Calculations with r2SCAN in the unnamed plane-wave code are used to find the biaxial strain in the (100) plane at which the mean nearest-neighbour distance of Ge5SnN8 (Pm) equals 1.8500 Å to within 0.0006 Å. No settings other than -1, -0.5, 0, +0.5 and +1 % can be run.

Run 1 at -1 %: 1.8408 Å. Status: the value is too low. It is known that stretching a crystal usually moves its atoms apart. Setting 0 % lies on the side this indicates, and its result is 1.8471 Å. The last two runs, joined by a straight line, point to roughly +0.46 %. Run at +0.5 %: 1.8499 Å. This agrees with the target within tolerance, which ends the search.